### Finding the share of P replaced by Te that gives RuPSe (P2_1/c) a chosen distance to the site's neighbours

The question is which share of P replaced by Te brings the distance to the site's neighbours of RuPSe (P2_1/c) to 2.5301 Å, within 0.0007 Å. Calculations with PBEsol in the unnamed code answer it. The available settings are 0, 8.33, 12.5 and 25 %. No others can be run.

Starting at 0 % yields 2.3836 Å.

The first setting lay at the edge of the range. The resulting value was too low. The search could only continue in one direction. It continued with 12.5 %. The value there is 2.5300 Å. This meets the target of 2.5301 Å within the tolerance. The search stops after two runs.